We want the biaxial strain in the (001) plane that brings the volume per atom of Cu2AgPd3Sn2 (Pm) to 16.298 Å³, with a tolerance of 0.020 Å³. To find it, we run calculations with MACE-MPA-0 in MACE at several settings. Keep in mind that results can be obtained for -0.8, 0, +0.8 and +1.6 % only, so those are the settings we can check.

We start at +1.6 %. The result is 16.556 Å³. So far the result is too high. Here it helps that stretching a crystal usually gives it more volume. Following that, we move to 0 %, which gives 16.300 Å³. This meets the target of 16.298 Å³ within the tolerance, which took two runs in all.